Tuning the mean nearest-neighbour distance of SiGe (Pmma) by biaxial strain in the (001) plane

For SiGe (Pmma), we need the biaxial strain in the (001) plane at which its mean nearest-neighbour distance comes to 2.400 Å within 0.001 Å. We find it with PBE runs in GPAW. Only the settings -1, -0.5, 0, +0.5 and +1 % are available for runs.

Starting at +0.5 %, the calculation yields 2.415 Å. It is known that stretching a crystal usually moves its atoms apart. As the current value is too high, the search moves to 0 % and obtains 2.410 Å.

The linear estimate from the last two runs is about -1.00 %. At -1 %, the nearest setting available, the result is 2.400 Å. That is close enough to the target of 2.400 Å, and the search stops here.